Which of 15 crystals that contain fluorine has a density of 4.84 g/cm³, within 0.20 g/cm³, is determined by calculating the density of one candidate at a time with PET-OMat-S in UPET 0.3.1.

Known values of the mean atomic mass are available for all candidates and are given in the following table.

```
candidate             mean atomic mass (u)
LuF3 (P-3m1)                         57.99
K2GaAgF6 (Fm-3m)                     36.98
BaNiF4 (Cmc2_1)                      45.34
CuSnF6 (R-3)                         37.03
CuClF (half-Heusler)                 39.33
VCuI2F (P2/m)                        77.46
SrMgF4 (P4/mmm)                      31.32
K4AlCuF8 (C2/m)                      28.49
SrF2 (Pnma)                          41.87
CaFePF (P4/nmm)                      36.47
SmCoSbF (P4/nmm)                     87.51
ZrVF6 (Fm-3m)                        32.02
CsNaF2 (P4/mmm)                      48.47
K2PdF4 (I4/mmm)                      37.23
CaZnCd2F8 (Immm)                     40.19
```

The selection relies on a trend seen in earlier results for crystals that contain fluorine: a higher mean atomic mass mostly accompanies a higher density.

The first candidate is CaZnCd2F8, with a calculated density of 4.39 g/cm³.

As the result lies below the target, BaNiF4 is chosen next for its higher mean atomic mass of 45.34 u. It yields 4.91 g/cm³.

This lies within the tolerance, which identifies this crystal as the one sought.